Which of 10 crystals of space group Pm has a band gap of 0.672 eV, within 0.080 eV? Calculations with PBE in SIESTA answer this, one candidate at a time. The table below lists the mean atomic mass, already known, for each of the candidates.

| candidate | mean atomic mass (u) |
|---|---|
| Mg4CuBi2Sb3 | 94.40 |
| TaNb3N4 | 64.46 |
| BaMgSeO | 64.15 |
| PdPt3Si3Ge | 106.07 |
| HfSn2N4 | 67.42 |
| ScGa3In2N6 | 47.32 |
| Ti3PtGe4 | 78.65 |
| Ti3NiSi4 | 39.33 |
| SiGe5N8 | 35.95 |
| La2YScO6 | 50.77 |

Earlier results for crystals of space group Pm show that those with a higher mean atomic mass mostly have a smaller band gap. This guides the choice among the candidates.

We begin with PdPt3Si3Ge, for which the calculation gives 0.000 eV.

To raise the result, a crystal with a lower mean atomic mass is chosen, namely Mg4CuBi2Sb3 at 94.40 u, and it yields 0.000 eV.

Being too low, this points towards a lower mean atomic mass. The candidate Ti3PtGe4, with a mean atomic mass of 78.65 u, gives 0.000 eV.

Since the result falls short of the target, we turn to a lower mean atomic mass and take HfSn2N4, with 67.42 u, which gives 0.653 eV.

That agrees with 0.672 eV within the tolerance, so this crystal is the one we were looking for.